Out of 9 crystals that contain tin, which one has a minimum direct gap of 1.267 eV within 0.100 eV? Candidates are calculated one at a time with LDA in GPAW to answer this.

From earlier calculations, the mean nearest-neighbour distance of each candidate is already known:

| candidate | mean nearest-neighbour distance (Å) |
|---|---|
| HfNiSn (half-Heusler) | 2.588 |
| KSnSb (P6_3mc) | 3.057 |
| TiNiSn (half-Heusler) | 2.513 |
| BaSnS2 (P2_1/c) | 2.666 |
| CaSnO3 (cubic perovskite) | 2.149 |
| ZrHfSn2S8 (P3m1) | 2.536 |
| HfSnSe2S2 (P3m1) | 2.579 |
| Ba4ZrSnO8 (C2/m) | 2.214 |
| ZnSnSe2 (R3m) | 2.524 |

For crystals that contain tin, earlier results show that the minimum direct gap is mostly smaller where the mean nearest-neighbour distance is larger, so the search follows that trend.

HfNiSn was calculated first and gives a minimum direct gap of 1.070 eV.

That is too low, so the next candidate should have a mean nearest-neighbour distance that is smaller: ZnSnSe2, with 2.524 Å. It gives 0.630 eV.

For ZnSnSe2 the value went the wrong way despite the rule of thumb, which shows that the mean nearest-neighbour distance alone does not decide the outcome. Even so, the search goes on. Being too low, this calls for a candidate with a mean nearest-neighbour distance that is smaller. TiNiSn, at 2.513 Å, gives 1.199 eV.

That matches the target of 1.267 eV, and the search ends after three runs.